### Target effective hole mass in crystals that contain scandium

The question is which of 14 crystals that contain scandium has an effective hole mass of 0.69 mₑ, within 0.07 mₑ. The effective hole mass is calculated with LDA in SIESTA, one candidate after the other.

For each candidate, the band gap is known from earlier calculations. The table shows these values.

```
candidate           band gap (eV)
Sc4InN5 (Immm)              0.442
ScGeBiTe4 (R3m)             0.479
ScSnSe2I (I-4m2)            0.517
MgScSe2I (I-4m2)            1.685
MgScS2I (I-4m2)             1.885
YSc2InN4 (I-4m2)            0.591
ScAlGa2Se6 (R3)             0.679
Sc2TaNbO8 (Cm)              3.229
YScIn2N4 (Pmm2)             1.468
ScInN2 (P-3m1)              0.584
Sc2AlInN4 (P3m1)            1.964
BaCaScTaO6 (F-43m)          3.027
Sc2TaNbO8 (Immm)            2.140
MgScTe2I (I-4m2)            0.714
```

In earlier results for crystals that contain scandium, the band gap and the effective hole mass mostly rise together. A larger band gap points to a larger effective hole mass. This guides the search. First we calculate Sc2TaNbO8 (Immm). The effective hole mass is 1.92 mₑ. This is too high. So a crystal with a smaller band gap is next: YScIn2N4, with 1.468 eV. It gives 0.67 mₑ. This is the crystal the search looked for.